Which of 14 crystals that contain cobalt has a density of states near the Fermi level of 0.74 states/eV per atom, within 0.04 states/eV per atom? We calculate the density of states near the Fermi level for one candidate at a time, with LDA in GPAW. Before these calculations, the structures had been relaxed with PBE.

The mean atomic mass of every candidate is already known. The table lists it.

| candidate | mean atomic mass (u) |
|---|---|
| Co3PtSi3Ge (R3) | 66 |
| In3CoCu (P3m1) | 93 |
| Co2NiSi6 (I4/mmm) | 38 |
| Co3RuSi4 (R3) | 49 |
| CoNi2Si6 (P-3m1) | 38 |
| AlCoAg (P3m1) | 65 |
| Fe3Co (P4/mmm) | 57 |
| CoNiSn2 (P4/mmm) | 89 |
| Co3CuTe4 (P2/m) | 94 |
| CoNi2Pd (I4/mmm) | 71 |
| Nb2AlCo (F-43m) | 68 |
| LuCo3P2 (P6/mmm) | 69 |
| Al4CoCu (R-3m) | 38 |
| CoNiRuSi6 (Imm2) | 43 |

Among crystals that contain cobalt, a higher mean atomic mass mostly goes with a higher density of states near the Fermi level, according to earlier results. The search uses this to pick the next candidate.

We start with Al4CoCu. The result is 0.48 states/eV per atom. The result is below the target. We turn to a crystal with a higher mean atomic mass: Co3RuSi4, at 49 u. Its result is 0.75 states/eV per atom. The result is within the tolerance of the target value. This crystal is the answer.